For GaMo2C (P6_3/mmc), the task is to tune the shear strain between [1-100] and [11-20] until the mean nearest-neighbour distance is 2.261 Å to within 0.001 Å. The calculations were done with r2SCAN in GPAW 26.7.0. The calculations can only be done at 0, +2.25, +4.5 and +6.75 %. Any answer has to come from that set.

First run: 0 %, giving 2.271 Å.

That first value was too high, and because it came from the setting at the edge of the range, there's just one direction left to try. +2.25 % came next and gave 2.261 Å. That sits within the tolerance of the target, so no further runs are needed. Total: two runs.